## Finding the share of Mg replaced by Zn that gives Mg4Te2SeS (Pm) a chosen lattice parameter c

The share of Mg replaced by Zn is varied until the lattice parameter c of Mg4Te2SeS (Pm), calculated with PET-OMat-S in UPET, lies within 0.020 Å of 7.287 Å. Calculations are available only at 0, 25, 50, 75 and 100 %.

The search starts at 25 %, which gives 7.497 Å. A second run is needed to find the direction, as the value is too high. At 50 % it gives 7.387 Å. A linear estimate from the last two runs puts the target near 73 %. The closest available setting is 75 %, which gives 7.280 Å. This meets the target of 7.287 Å within the tolerance after three runs.